The task is to find, among 12 crystals of four elements, a crystal with a band gap of 2.371 eV, within 0.090 eV. Each candidate is calculated in turn with HSEsol in the unnamed code. We took structures that had already been relaxed with PBEsol.

The candidates and their mean atomic mass, which is known in advance, are as follows.

```
candidate,structure,mean atomic mass (u)
TiMo3CN3,P3m1,49
LiLaNb2O7,I-4m2,40
AlGa2Sb2As,P3m1,81
La2HfFeS6,Fm-3m,70
Al2GaIn3N6,P31m,46
ScGa2InN4,P3m1,44
AlGaCu2Se4,I-4,67
CdPbSeS,Pmm2,108
LiVMnO4,Cmcm,25
InGaZnO4,R3m,45
ScIn2BN4,Cm,43
Ba2ZrHfO6,Fm-3m,64
```

Earlier results give us a hint for crystals of four elements. Those whose mean atomic mass is higher mostly have a band gap that is smaller, so we pick candidates with that in mind. For CdPbSeS, the first candidate, we obtain 1.353 eV. With the result below the target, the next choice is AlGa2Sb2As, which has a lower mean atomic mass of 81 u. Its result is 0.831 eV. The rule of thumb does not hold for AlGa2Sb2As, whose result moved away from the target. Other factors besides the mean atomic mass matter, so we carry on. With the result below the target, the next choice is TiMo3CN3, which has a lower mean atomic mass of 49 u. Its result is 0.000 eV. The result for TiMo3CN3 moved away from the target, against the rule of thumb, so the mean atomic mass is not all that counts. The search goes on. We need to go up, so we try a lower mean atomic mass: LiVMnO4 at 25 u, which gives 2.352 eV. With this result within the tolerance, we have found our crystal after four runs in total.